**The biaxial strain in the (0001) plane at which ZrTiPb2O6 (R3m) reaches a given band gap**

The task is to find the biaxial strain in the (0001) plane at which ZrTiPb2O6 (R3m) has a band gap of 2.730 eV, within 0.004 eV. The runs use PBE in the unnamed plane-wave code. Only the following settings are available: -1, -0.5, 0, +0.5 and +1 %.

At 0 %, the first run gives 2.705 eV. Too low. A single run cannot tell which way to go. The next run is at -0.5 %: 2.683 eV. The last two runs define a straight line. It hits the target near +0.57 %. The run at +0.5 %, the nearest setting, gives 2.727 eV. This lies within the tolerance. The search ends.

All runs are collected below. They appear in the order in which they were made.

\begin{tabular}{lr}
\hline
strain (\%) & band gap (eV) \\
\hline
0 & 2.705 \\
-0.5 & 2.683 \\
0.5 & 2.727 \\
\hline
\end{tabular}